## Finding a crystal with a given Young's modulus among crystals of three elements

Here it is shown how one of 11 crystals of three elements can be found with a Young's modulus within 10.00 GPa of 40.35 GPa. Each calculation is made with AM05 in VASP and covers a single candidate. Before the search is started, the known values of volume per atom for the candidates are listed, taken from earlier calculations.

\begin{tabular}{lr}
\hline
candidate & volume per atom (Å³) \\
\hline
BaZrO3 (cubic perovskite) & 14.8 \\
LiPd2Ge (Heusler) & 13.4 \\
CdHg3Te4 (P-43m) & 35.0 \\
SrMgTe2 (P4/mmm) & 32.0 \\
TiPdGe (half-Heusler) & 16.9 \\
CsSnI3 (cubic perovskite) & 48.3 \\
BaTiO3 (cubic perovskite) & 12.7 \\
Li2MgHg (P4/mmm) & 18.6 \\
AlRu2Ge (P4/mmm) & 13.2 \\
TiPN3 (Amm2) & 12.7 \\
AlGa2As3 (I-4m2) & 22.9 \\
\hline
\end{tabular}

Among crystals of three elements, a larger volume per atom has mostly been found together with a lower Young's modulus in earlier results. The search is guided by this rule.

The first candidate is TiPdGe, for which a Young's modulus of 147.09 GPa is obtained. The result lies above the target. For this reason SrMgTe2 is taken next, as its volume per atom is larger (32.0 Å³). A value of 57.40 GPa is obtained. A straight line through the last two results puts the target at a volume per atom of about 34.9 Å³. Of the remaining candidates, CdHg3Te4 comes nearest, with 35.0 Å³, and gives 38.72 GPa. The crystal that was sought has thus been found.